We searched 13 films that contain indium for an ionisation energy of 5.391 eV within 0.080 eV, running LDA in Quantum ESPRESSO on one candidate at a time. Structural relaxation had been done separately, with PBEsol.

From earlier calculations, the candidates had the following values of band gap:

```
candidate	crystal structure	film	band gap (eV)
GaInO3(001)	C2/m	11.8 Å	0.56
ScInO3(11-20)	R3c	10.8 Å	2.05
InAs(110)	zinc blende	12.9 Å	0.45
AlInSbP(11-20)	R3m	8.4 Å	0.86
In2AsP(110)	–	9 Å, P at the surface	0.79
In2SbAs(110)	–	9 Å, Sb at the surface	0.50
GaInN2(010)	Pmc2_1	17.5 Å	0.54
InAuTe2(11-20)	P3m1	9.1 Å	0.84
GaIn4As4P(100)	I-4m2	8.4 Å	0.78
InGaZnO4(11-20)	R3m	8.3 Å	1.37
TaInO4(010)	P2/c	17.4 Å	3.08
In2Se3(110)	Imm2	11.6 Å	1.07
InAlSb2(11-20)	R3m	11.2 Å	0.53
```

The choice was guided by earlier results for films that contain indium: a larger band gap mostly went with a higher ionisation energy.

The ionisation energy of TaInO4(010), the first candidate, was 7.356 eV. Too high: the next choice was InGaZnO4(11-20), whose band gap was smaller at 1.37 eV. The result was 6.459 eV. The value exceeded the target, so we moved to a smaller band gap and took InAs(110) (0.45 eV), which gave 5.037 eV. A linear estimate from the last two results gave a band gap of about 0.68 eV. The closest remaining candidate was GaIn4As4P(100) (0.78 eV), which gave 5.103 eV. The value fell short of the target, so we moved to a larger band gap and took In2Se3(110) (1.07 eV), which gave 6.067 eV. From a straight line through the two latest results, the target lay near a band gap of 0.87 eV. We took AlInSbP(11-20), at 0.86 eV, and obtained 5.148 eV. The search ended without a match. Going by the results so far and the rule that guided the search, the wanted crystal should have had a band gap between 0.86 eV and 1.07 eV, but none of the untried candidates fell in that range. The closest result was that of AlInSbP(11-20), at 5.148 eV.